Calculations with r2SCAN+D3(BJ) in VASP 6.6.1 were run on 12 crystals that contain bismuth, one at a time, to find one whose effective electron mass reached 0.542 mₑ within 0.010 mₑ. Known from previous calculations, the band gap of the candidates was as follows.

| candidate | structure | band gap (eV) |
|---|---|---|
| LaAl2BiO6 | P4_2/mcm | 3.41 |
| Bi2Sb2Te5Se | C2/m | 0.30 |
| BiTeI | P3m1 | 1.50 |
| Bi3SbTe3Se3 | Cm | 0.39 |
| Bi2IClO2 | Pmn2_1 | 2.40 |
| InBi2SbTe6 | Cm | 0.48 |
| Bi4Te3S3 | R3m | 0.55 |
| BiSI | Pnma | 2.13 |
| Cu2Bi2SeSO2 | P4mm | 0.75 |
| AuBiCl4 | Cmmm | 1.18 |
| BiSbSe3 | Cm | 0.40 |
| In5BiSe9 | Cm | 1.04 |

Among crystals that contain bismuth, a larger band gap had mostly gone with a larger effective electron mass in earlier results. The search was steered by this.

Run 1 was on BiTeI. The effective electron mass came to 0.341 mₑ.

Too low, so a crystal with a larger band gap was taken next: Bi2IClO2 (band gap 2.40 eV). It gave 0.548 mₑ.

Its result lay within the tolerance, so this was the crystal looked for. The search ended after two runs.